The aim was to find which of 14 crystals of space group I-4 had a band gap of 5.03 eV, within 0.20 eV. The band gap was calculated for one candidate at a time with r2SCAN in VASP. All structures were taken from prior relaxations with PBE.

The mean atomic mass of each candidate was already known and is listed below.

| candidate | mean atomic mass (u) |
|---|---|
| CaMgWMoO8 | 39.35 |
| TaOsSb2O8 | 61.89 |
| BaSrRuSnO6 | 54.07 |
| BAsO4 | 24.95 |
| BaSrRuPbO6 | 62.92 |
| Hf2VAlO8 | 46.91 |
| ZrHfGeSnO8 | 49.09 |
| Ga2CdS4 | 54.30 |
| Ga2HgS4 | 66.90 |
| ZrHfSiGeO8 | 41.54 |
| ZrHfSi2O8 | 37.82 |
| SrZrSnPbO6 | 60.07 |
| ZnAl2Se4 | 62.18 |
| Li2AlBS4 | 22.49 |

The search drew on earlier results for crystals of space group I-4, in which a higher mean atomic mass mostly coincided with a smaller band gap.

1. First, ZrHfSi2O8 was calculated. Its band gap came out as 4.78 eV.
2. The result lay below the target. The next candidate, BAsO4, had a lower mean atomic mass (24.95 u) and gave 4.92 eV.

The result for BAsO4, 4.92 eV, met the target of 5.03 eV. The search ended after two runs.